Search over strain along [100] under uniaxial stress for a target transverse strain in Li2Al2SiGe3O12 (P1)

Sought here is the strain along [100] under uniaxial stress that gives Li2Al2SiGe3O12 (P1) a transverse strain of -0.246 % within 0.050 %. The values come from PET-OMat-S in UPET. At settings other than -1.6, -0.8, +0.8 and +1.6 %, no runs can be done.

The search begins at -0.8 %, with a result of 0.241 %. So far the result is too high. Because a crystal that is stretched in one direction usually shrinks across it, the search turns to +0.8 %. The run there gives -0.242 %. This falls within the tolerance, so the search for -0.246 % ends with two runs.